To find a crystal among 11 films that contain iodine with an ionisation energy of 5.68 eV to within 0.04 eV, sequential PBEsol calculations were carried out in VASP. The crystal structures had been relaxed with PBE before these calculations. The band gap of each candidate, known from earlier calculations, is listed below.

| candidate | crystal structure | film | band gap (eV) |
|---|---|---|---|
| LiI(110) | – | 11 Å, I at the surface | 3.58 |
| Li5H2I3(110) | – | 11 Å, H at the surface | 2.78 |
| RbNaICl(110) | P4mm | 12.9 Å | 3.82 |
| Cs2SnI6(111) | Fm-3m | 13.9 Å | 0.44 |
| RbKIBr(110) | P4/mmm | 14.1 Å | 3.93 |
| LiPbIO(010) | C2/m | 10.1 Å | 2.57 |
| Tl3ICl2(11-20) | P-6m2 | 9.2 Å | 2.52 |
| Li5I3Br2(110) | – | 11 Å, Br at the surface | 3.27 |
| Na5I2Cl3(100) | C2/m | 18.4 Å | 3.45 |
| Li5I3Cl2(110) | – | 11 Å, Cl at the surface | 2.96 |
| Na3ICl2(11-20) | P-3m1 | 8.5 Å | 3.36 |

The selection relied on a trend observed earlier for films that contain iodine: where the band gap was larger, the ionisation energy was mostly higher as well.

For RbNaICl(110), calculated first, the ionisation energy came out as 5.75 eV. The result exceeded the target, so a candidate with a smaller band gap was calculated next. For LiI(110), with 3.58 eV, the result was 5.80 eV. With LiI(110), the result moved in the wrong direction, which indicated that the band gap was not all that counted. Further candidates were calculated. As the result was too high, Na3ICl2(11-20) followed, with a smaller band gap of 3.36 eV. It gave 5.67 eV. This crystal was therefore identified as the one sought, and the search ended after three runs.